Goal: find the biaxial strain in the (001) plane at which the in-plane stress of NaH (rock salt) is 0.36 GPa, give or take 0.05 GPa. The calculations are done with PBEsol in Quantum ESPRESSO 7.5. The available settings are -1, -0.5, +0.5 and +1 %, and no others can be run.

Our first run is at -0.5 %, with a result of -0.29 GPa. Running +1 % next gives 0.49 GPa. The choice of side comes from the fact that more stretching needs more tensile stress, and the value before it was too low. Since the target falls between -0.5 % and +1 %, the next run is at +0.5 %, in between. The result is 0.25 GPa. So the target of 0.36 GPa is bracketed by two neighbouring settings, +0.5 % and +1 %, without either being close enough. The closest result is 0.25 GPa, for +0.5 %. A linear estimate between the two puts the crossing at about +0.73 %.

Here are all the runs described above, in the order we did them:

| strain (%) | in-plane stress (GPa) |
|---|---|
| -0.5 | -0.29 |
| 1 | 0.49 |
| 0.5 | 0.25 |